**Matching a wanted band gap for Mg3Cd2O5 (I4/mmm) by adjusting the biaxial strain in the (100) plane**

The task is to find the biaxial strain in the (100) plane that puts the band gap of Mg3Cd2O5 (I4/mmm) at 0.97 eV, with a tolerance of 0.01 eV. We calculate with PBE, using Quantum ESPRESSO. The geometries come from an earlier relaxation with PBEsol, not from the method used for the values. The available settings are -1.2, 0, +1.2 and +2.4 %. There are no runs at any other setting.

At 0 %, the result is 0.89 eV. Too low, and one run alone gives no direction. At +2.4 % the result is 0.69 eV. A linear estimate from the last two runs gives about -1.0 %. The closest available setting is -1.2 %, and it gives 0.97 eV. This lies within the tolerance of the target, and the search is done.